Question for this entry: which of the 15 crystals that contain lithium reaches a density of 2.68 g/cm³ (within 0.20 g/cm³)? Each candidate gets its own PBE calculation in CP2K.

Candidates with their mean atomic mass, known in advance:

```
candidate   structure  mean atomic mass (u)
Ca2LiMg       Heusler                 27.85
Li2ZnAg4Pb       R-3m                 89.74
LiScTe2           R3m                 76.77
LiGaAuPt        F-43m                117.18
LiCd2Ru       Heusler                 83.21
Li2TiF6      P4_2/mnm                 19.53
K3LiCr2O8       P-3m1                 25.44
Li2TaNbO6        P4mm                 38.37
LiTlSnAs2       P-4m2                 95.97
Li3AlGa2O6       C2/m                 23.60
LiHF2            R-3m                 11.49
Li4CoF7         F-43m                 18.31
LiNiBrO6         P312                 26.84
CaLi2GeO4       I-42m                 23.82
LiRh2Si2       P4/mbm                 53.79
```

Among crystals that contain lithium, a higher mean atomic mass has mostly gone with a higher density in earlier results, so I let that guide the choice. Candidate 1 is Li3AlGa2O6. Result: 4.36 g/cm³. To bring the value down I chose LiHF2, whose mean atomic mass of 11.49 u is lower. Its result is 2.12 g/cm³. By a straight line through the last two points, the target lies at a mean atomic mass of about 14.52 u. Of the candidates left, Li4CoF7 is closest with 18.31 u. It gives 2.44 g/cm³. Below target. Next candidate: Li2TiF6, mean atomic mass 19.53 u, which is higher. It gives 2.86 g/cm³. Good enough: this crystal meets the target, and it took four runs.